At which pressure does the lattice parameter a of ZrZn2 (cubic Laves) reach 7.25 Å, within 0.01 Å? This is answered by calculations with optB88-vdW in SIESTA. The possible settings for a run are limited to 0, 2.5, 5 and 7.5 GPa, so the answer has to be found among these values.

Run 1 is made at 7.5 GPa. It gives 7.19 Å. So far the result is too low. It is known that pressure usually shortens the lattice parameters. The search therefore continues with 2.5 GPa, and the calculation returns 7.28 Å. The last two runs, joined by a straight line, point to roughly 4.2 GPa. The closest setting that can be used is 5 GPa, and it yields 7.23 Å. The target of 7.25 Å is bracketed by the neighbouring settings 2.5 GPa and 5 GPa, but it is reached by neither of them within the tolerance. The smaller deviation belongs to 5 GPa, with 7.23 Å. Drawing a straight line between the two results, the target would lie at about 4.0 GPa.